## NaNbS2 (P6_3/mmc): the biaxial strain in the (0001) plane that gives a chosen mean nearest-neighbour distance

The question here is the biaxial strain in the (0001) plane at which the mean nearest-neighbour distance of NaNbS2 (P6_3/mmc) comes to 2.565 Å, within 0.001 Å. It is answered by calculations with PET-MAD-S 1.6 in UPET. Calculations can be done at -2.25, -1.5, -0.75 and 0 % and at no other setting.

The first run, at -0.75 %, gives 2.574 Å.

It is known that stretching a crystal usually moves its atoms apart. With the current value too high, the search continues at -2.25 %, which yields 2.561 Å.

The last two runs, joined by a straight line, point to about -1.79 %. At -1.5 %, the nearest setting available, the result is 2.567 Å.

Both -2.25 % and -1.5 % miss 2.565 Å, although the target lies between their results and no setting exists between them. The best available choice is -1.5 %, which gives 2.567 Å. A linear estimate puts the crossing near -1.75 %.